Target: a density of 15.20 g/cm³ (tolerance 0.02 g/cm³) for FeNiPt2 (P4/mmm), adjusted through the pressure. Method: PBE, GPAW. Within this data set, the setting takes the values 0, 1.5, 3 and 4.5 GPa only.

A first run was made at 3 GPa. It gives 15.40 g/cm³. It is known that pressure raises the density. As the value so far is too high, the next run used 1.5 GPa and yielded 15.30 g/cm³. The last two results, connected by a straight line, meet the target at about 0.0 GPa. At 0 GPa, the closest available setting, the result is 15.20 g/cm³. This value lies within the tolerance of the target, and the search stops here.